This exercise looks for a shear modulus of 156.2 GPa, within 5.0 GPa, among 14 crystals of space group Immm. Candidates are run one after the other with MACE-MPA-0 in MACE 0.3.16. The following table gives the mean nearest-neighbour distance of the candidates, taken from earlier calculations.

| candidate | mean nearest-neighbour distance (Å) |
|---|---|
| Ba3LaBi2 | 3.586 |
| NiIr2Si6 | 2.388 |
| LuSc2N3 | 2.273 |
| SiGe3Sn4O16 | 1.915 |
| PdRh2 | 2.717 |
| Cu4Pt | 2.562 |
| Th2FeN3 | 2.155 |
| CoWMo2Si8 | 2.565 |
| Ta2NbC3 | 2.230 |
| Co2PdSi6 | 2.342 |
| Zr2Hf3CN4 | 2.274 |
| MnFeNi5Pt | 2.526 |
| GePb2Se2S | 2.900 |
| GaIn2N3 | 2.230 |

Earlier results for crystals of space group Immm suggest a rule. Those with a larger mean nearest-neighbour distance mostly show a lower shear modulus, and this steers the choice. First we calculate Ta2NbC3: the shear modulus is 206.1 GPa. This is too high, so the next candidate has a larger mean nearest-neighbour distance: Cu4Pt, with 2.562 Å. It gives 55.3 GPa. The last two results, joined by a straight line, point to a mean nearest-neighbour distance near 2.340 Å. Running Co2PdSi6, whose mean nearest-neighbour distance of 2.342 Å is the nearest among those left, gives 39.4 GPa. Co2PdSi6 went the wrong way relative to the target. The mean nearest-neighbour distance does not tell the whole story, so the search continues. We need a higher value and therefore a smaller mean nearest-neighbour distance. The next candidate, LuSc2N3 (2.273 Å), yields 158.7 GPa. This crystal is the one that was looked for, and the search ends.